Exercise: the strain along [0001] under uniaxial stress that gives TaN (WC type) a chosen volume per atom

At what strain along [0001] under uniaxial stress is the volume per atom of TaN (WC type) equal to 11.124 Å³, within 0.010 Å³? We answer with PET-OMat-S runs in UPET. Only the settings 0, +1.2, +2.4 and +3.6 % can be used for runs.

At +3.6 %, the first run gives 11.190 Å³. The value is too high. We know that stretching a crystal usually gives it more volume, so +1.2 % is the setting to try, and it yields 11.044 Å³. The last two runs, joined by a straight line, meet the target at about +2.5 %. At +2.4 %, the nearest setting, the result is 11.118 Å³. Within tolerance at +2.4 %, with 11.118 Å³. Total: three runs.